Among 14 crystals of space group R-3m, the goal is a minimum direct gap of 1.1 eV, within 0.1 eV. Candidates are calculated individually with LDA using SIESTA.

The mean nearest-neighbour distance values below come from earlier calculations, one for each candidate.

```
candidate   mean nearest-neighbour distance (Å)
AlSiTe                                   2.4920
Pb2SeS                                   2.9701
Ba2PCl                                   3.1647
Sc3Zn2InO8                               2.0243
RbBiS2                                   2.9418
PbBi6Te10                                3.1079
HgPb3S4                                  2.8584
SrPbSe2                                  3.0589
AgBiO2                                   2.1132
Al4C3                                    1.9565
Sc3GaN4                                  2.1823
GeBi2Te4                                 3.0249
MgHgS2                                   2.3722
SnBi2Te4                                 3.0897
```

In crystals of space group R-3m, the mean nearest-neighbour distance and minimum direct gap have tended to move in opposite directions in earlier results: a larger mean nearest-neighbour distance mostly means a smaller minimum direct gap. That guides the search. For the first calculation I took SnBi2Te4. The result is 0.3 eV. The value is below the target. A crystal with a smaller mean nearest-neighbour distance is needed, so I took HgPb3S4 (mean nearest-neighbour distance of 2.8584 Å), and it gives 0.5 eV. Drawing a straight line through the last two points, the target corresponds to a mean nearest-neighbour distance near 2.1645 Å. The nearest remaining crystal is Sc3GaN4 (2.1823 Å), which gives 1.5 eV. The linear estimate from the last two results is a mean nearest-neighbour distance of roughly 2.4527 Å. AlSiTe, with 2.4920 Å, is the closest of those left, and its result is 1.2 eV. That is within tolerance, so this crystal is the answer to the search.